Using r2SCAN+D3(BJ) in GPAW 26.7.0, we vary the share of Hf replaced by Zr for HfS2 (CdI2 type) until its lattice parameter c comes to 5.870 Å, within 0.002 Å. Keep in mind that runs can be done only at 0, 25, 50 and 75 %.

The search begins with a run at 50 %, which gives 5.844 Å. Too low so far, and with one point the direction is unknown. The run at 0 % gives 5.870 Å. The result lies within the tolerance, and the search is done after two runs.